Screening crystals of three elements by longitudinal speed of sound

The question is which of these 9 crystals of three elements has a longitudinal speed of sound of 3.04 km/s, within 0.20 km/s. The longitudinal speed of sound is calculated with PBEsol in VASP 6.6.1, one candidate at a time.

Here is the volume per atom of each candidate, taken from earlier calculations:

| candidate | structure | volume per atom (Å³) |
|---|---|---|
| GaAlN2 | Pmn2_1 | 10.9 |
| TiRhAs | half-Heusler | 16.5 |
| LiTaO3 | R-3 | 11.1 |
| Pb4TeSe3 | Pm-3m | 29.8 |
| K2NiO2 | I4/mmm | 19.4 |
| TlSbTe2 | R-3m | 32.4 |
| ZrV2C3 | I4/mmm | 10.2 |
| AlCoCu | half-Heusler | 13.6 |
| Ca3SnSe4 | Pm-3m | 25.7 |

The choice follows a trend seen in earlier results for crystals of three elements: those with a larger volume per atom mostly have a lower longitudinal speed of sound. Starting with TiRhAs, the calculated longitudinal speed of sound is 5.78 km/s. To bring the value down, the next candidate has a larger volume per atom: Pb4TeSe3 (29.8 Å³). The result is 3.26 km/s. The straight line through the two most recent results crosses the target at a volume per atom of about 31.0 Å³. TlSbTe2, at 32.4 Å³, is the closest candidate left and gives 2.98 km/s. That matches the target within the tolerance, so the search stops with this crystal.